**Searching among crystals of four elements for a given density of states near the Fermi level**

Which of 8 crystals of four elements has a density of states near the Fermi level of 0.502 states/eV per atom, to within 0.009 states/eV per atom? To answer this, the density of states near the Fermi level is calculated for one candidate at a time, with PBEsol+U in VASP. The calculations use structures that had previously been relaxed with LDA.

For each candidate we already know the mean atomic mass, as listed below.

```
candidate	mean atomic mass (u)
ScV2CoH6 (Amm2)	21.18
Sr2CrMoO6 (P4/mmm)	41.92
Sr2TiMoO6 (P4/mmm)	41.51
Sr2NbMoO6 (P4/mmm)	46.01
Sr2VMoO6 (P4/mmm)	41.81
V2InCoH6 (Amm2)	28.17
Sr2MnMoO6 (P4/mmm)	42.21
YV2CoH6 (Amm2)	25.58
```

Among crystals of four elements, a higher mean atomic mass has mostly gone together with a lower density of states near the Fermi level in earlier results, and this is used to choose among the candidates. The first candidate is V2InCoH6, whose density of states near the Fermi level comes out as 0.446 states/eV per atom. That is too low, so the next candidate is a crystal with a lower mean atomic mass: YV2CoH6, whose mean atomic mass is 25.58 u. It gives 0.383 states/eV per atom. This goes against the rule of thumb: YV2CoH6 lies further from the target than before. Mean atomic mass is therefore not all that matters, and we carry on. As the result lies below the target, the next choice is ScV2CoH6, with a lower mean atomic mass of 21.18 u. It gives 0.500 states/eV per atom. This crystal meets the requirement, and the search is complete.